At which pressure does the density of ZnSb (Pbca) reach 7.15 g/cm³, within 0.03 g/cm³? Calculations with LDA in SIESTA answer this. The settings open to calculation are 0, 2, 4, 6 and 8 GPa, and no others.

At 0 GPa the result is 6.80 g/cm³. The current value is too low. It is known that pressure raises the density. The next setting is therefore 4 GPa, giving 7.15 g/cm³. This is within the tolerance. The search is complete after two runs.